**Which of the crystals that contain gallium has the wanted Debye temperature**

There are 17 crystals that contain gallium to choose from, and the goal is a Debye temperature of 348 K within 10 K. Candidates are calculated in turn with MACE-MPA-0 in MACE.

Here is the mean nearest-neighbour distance of each candidate, taken from earlier calculations:

```
candidate           mean nearest-neighbour distance (Å)
Be2AlGa3O8 (Pm)                                   1.739
Al2Ga3InSb6 (P3m1)                                2.698
Ti2GaCuO6 (R3)                                    1.922
BaGaGeH (P3m1)                                    2.178
GaB2P3 (Imm2)                                     2.038
Ga3InP4 (P-43m)                                   2.426
AlGaIn2Sb4 (P3m1)                                 2.743
AlGa3InAs5 (C2)                                   2.509
ScGa3 (Cu3Au type)                                2.918
Al2GaSb3As4P2 (Cm)                                2.508
GaWP (C2)                                         2.483
GaInSb2 (P3m1)                                    2.741
ScGaCu2O4 (P-6m2)                                 1.913
Ga7InAs8 (Pm)                                     2.496
GaIn3SbAs2P (Pm)                                  2.572
Ga3In2Sb5 (R3m)                                   2.731
AlGa3SbAs3 (Cm)                                   2.504
```

Earlier results for crystals that contain gallium show that those with a larger mean nearest-neighbour distance mostly have a lower Debye temperature. That guides the choice of the next candidate.

1. For Ti2GaCuO6, the first candidate, the result is 525 K.
2. The last result lies above the target. Going to a larger mean nearest-neighbour distance, the choice is Ga3InP4 with 2.426 Å, giving 366 K.
3. The straight line through the two most recent results crosses the target at a mean nearest-neighbour distance of about 2.483 Å. GaWP, at 2.483 Å, is the closest candidate left and gives 343 K.

That result is within the tolerance of the target, so this is the crystal the search was after.